# The ionisation energy of sheets that contain bromine: locating a match

Among 9 sheets that contain bromine, which one has an ionisation energy of 5.438 eV (within 0.080 eV)? We compute candidates singly with rev-vdW-DF2 in VASP.

Earlier calculations give the band gap of each candidate, as the following table lists.

\begin{tabular}{lrr}
\hline
candidate & form & band gap (eV) \\
\hline
CdBr2 & turned 180°, Br over Br & 2.94 \\
Cd3Br4Cl2 & 2 layers & 3.04 \\
PbBr2 & turned 180°, Br over Pb & 2.65 \\
CrBrO & single layer & 0.51 \\
NbS2Br2 & 2 layers & 1.48 \\
MoBr2O2 & single layer & 1.08 \\
La2GeBr2 & 3 layers & 0.41 \\
WMoBr4O4 & single layer & 0.98 \\
AuBr & 2 layers & 1.53 \\
\hline
\end{tabular}

Earlier results for sheets that contain bromine show that those with a larger band gap mostly have a higher ionisation energy. We use this to guide the choice. We start with La2GeBr2, which gives 4.880 eV. The value lies below the target, so the next candidate has a larger band gap: WMoBr4O4 at 0.98 eV, giving 6.980 eV. Fitting a straight line to the last two results places the target at a band gap of about 0.56 eV. CrBrO, at 0.51 eV, is the closest of those left, and its result is 5.414 eV. That matches the target 5.438 eV within the tolerance, and the search stops at this crystal after three runs.